# Setting the mean nearest-neighbour distance of CaZn2BiAs (P3m1) by varying the share of Bi replaced by P

The question is which share of Bi replaced by P gives CaZn2BiAs (P3m1) a mean nearest-neighbour distance of 2.6259 Å, with a tolerance of 0.0090 Å. PBE calculations in VASP settle it. Only the settings 0, 33.3, 66.7 and 100 % are available for calculation, and no values in between can be run.

The first run, at 33.3 %, gives 2.6479 Å. The value is too high. One run gives no direction, so the next run is at 100 %, giving 2.5892 Å. Drawing a straight line through the last two results puts the target near 58 %. The run at 66.7 %, the nearest setting, gives 2.6007 Å. Between the adjacent settings 33.3 % and 66.7 % the result crosses 2.6259 Å, but neither lands within the tolerance, so no available setting fits. The nearest result is 2.6479 Å, from 33.3 %. A straight line through both results meets the target at roughly 49 %.

Each run mentioned above appears in the table below, listed in the order it was made.

```
share replaced (%),mean nearest-neighbour distance (Å)
33.3,2.6479
100,2.5892
66.7,2.6007
```